Selecting a crystal from crystals of space group C2/m that contain sulfur by its maximum zone-centre phonon frequency without LO shift

The aim is to find, among 10 crystals of space group C2/m that contain sulfur, a crystal with a maximum zone-centre phonon frequency without LO shift of 184.6 cm⁻¹, accepted within 5.0 cm⁻¹. Each candidate is calculated separately with PET-MAD-S 1.6+D3(BJ), using UPET 0.3.1.

The candidates are listed below together with their mean atomic mass, which does not need to be calculated.

```
candidate,mean atomic mass (u)
Bi4Te2Se3S,136.01
Zr2Hf3S10,69.23
Bi6Te3Se4S2,134.45
Bi4Te3S3,131.49
ZrSeS,67.42
Hf3Se2S4,91.29
Sn2Se3S,84.40
GeSeS,61.22
Li2LaBiS4,61.25
InS,73.44
```

Previous results for crystals of space group C2/m that contain sulfur point to a common trend, in which candidates with a higher mean atomic mass mostly have a lower maximum zone-centre phonon frequency without LO shift. This trend is used to pick the next candidate.

The first crystal to be calculated is Sn2Se3S, and the result is 303.1 cm⁻¹.

Because the value is too high, the search turns to Bi4Te2Se3S, which has a higher mean atomic mass (136.01 u). The calculation gives 182.8 cm⁻¹.

Bi4Te2Se3S meets the target with 182.8 cm⁻¹, after two runs.